Minimum optical phonon frequency of SnO2 (rutile) and the strain along [110] under uniaxial stress required for a given value

The minimum optical phonon frequency of SnO2 (rutile) is to be brought to 123.1 cm⁻¹, within 0.6 cm⁻¹, by adjusting the strain along [110] under uniaxial stress. Each run is an r2SCAN calculation in the unnamed code. The available runs are limited to the settings -0.8, 0, +0.8 and +1.6 %.

The search begins at 0 %, which gives 119.1 cm⁻¹.

The result lies below the target. To learn which way to go, a second calculation is made at -0.8 %, giving 114.8 cm⁻¹.

Drawing a straight line through the two latest results gives roughly +0.74 %. The run is made at +0.8 %, the nearest available, and returns 123.1 cm⁻¹.

That result lies within the tolerance, and the search is complete.